### Finding the share of Ir replaced by Rh that gives Ir (fcc) a chosen mean nearest-neighbour distance

The question is which share of Ir replaced by Rh gives Ir (fcc) a mean nearest-neighbour distance of 2.682 Å, with a tolerance of 0.002 Å. Runs with PET-OMAD-S in UPET settle it. We can run the calculation only at 0, 25, 50, 75 and 100 %.

The first run, at 0 %, gives 2.707 Å. With the first run at the outermost setting and its value too high, all remaining settings lie on a single side. The calculation therefore continues with 25 %, which yields 2.699 Å. A linear estimate from the last two runs places the target near 78 %. We run at 75 %, the closest available setting, and obtain 2.681 Å. This meets the target 2.682 Å within the tolerance and ends the search after three runs.